# Screening crystals that contain tin for a target minimum optical phonon frequency

Using UPET 0.3.1 and PET-OMat-S, the minimum optical phonon frequency of 11 crystals that contain tin is calculated candidate by candidate until one reaches 200.7 cm⁻¹ within 4.0 cm⁻¹. Before starting, we collect the bulk modulus of each candidate from earlier calculations in a table.

```
candidate           bulk modulus (GPa)
Co3Ni3Sn4S4 (Cm)                    85
ZrSn3Se8 (R-3m)                     32
Si14SnPb (P-42m)                    76
LuPtSn2 (P4/mmm)                    97
ZnSnN2 (P3m1)                      124
Nb2NiSnO8 (C2/m)                    72
MnFeCoSn (F-43m)                   162
SrPtSn3 (I4mm)                      62
ZnNiSn8 (C222)                      47
SnSb2Te2Se2 (R-3m)                  47
GeSn (C2/m)                         48
```

Since earlier results for crystals that contain tin show that a higher bulk modulus mostly comes with a higher minimum optical phonon frequency, the bulk modulus serves as a guide.

To start, we take ZrSn3Se8, which gives 30.7 cm⁻¹. To bring the value up, the next candidate has a higher bulk modulus: MnFeCoSn (162 GPa). It returns 199.9 cm⁻¹. With this crystal the search ends after two runs.